### Selecting a crystal with a target formation energy from crystals of space group I4/mcm

We searched 8 crystals of space group I4/mcm for a crystal whose formation energy equals -0.55 eV/atom to within 0.10 eV/atom, calculating one candidate at a time with LDA in CP2K 2026.2. Earlier calculations had given the mean nearest-neighbour distance of every candidate. These values are collected in the following table.

```
candidate  mean nearest-neighbour distance (Å)
TlSe                                      2.86
YAlO3                                     1.94
CsInSe2                                   2.84
MnSi2                                     2.37
Na3SeO4F                                  1.98
AlBiO3                                    2.00
AlInSe2                                   2.76
ScAlO3                                    1.89
```

For crystals of space group I4/mcm, previous results indicated that a larger mean nearest-neighbour distance was mostly accompanied by a higher formation energy. This trend was used to choose the next candidate.

A first calculation for AlInSe2 yielded a formation energy of -0.21 eV/atom. As the last result was too high, the search moved to a smaller mean nearest-neighbour distance and took MnSi2 (2.37 Å), giving -0.27 eV/atom. The next candidate, AlBiO3, was chosen for its smaller mean nearest-neighbour distance of 2.00 Å, because the previous value was too high. It gave -2.27 eV/atom. The search ended without a match. From the results obtained and the rule that guided the search, the mean nearest-neighbour distance of the wanted crystal was expected to lie between 2.00 Å and 2.37 Å, but none of the untried candidates fell in that range. The closest result was that of MnSi2, at -0.27 eV/atom.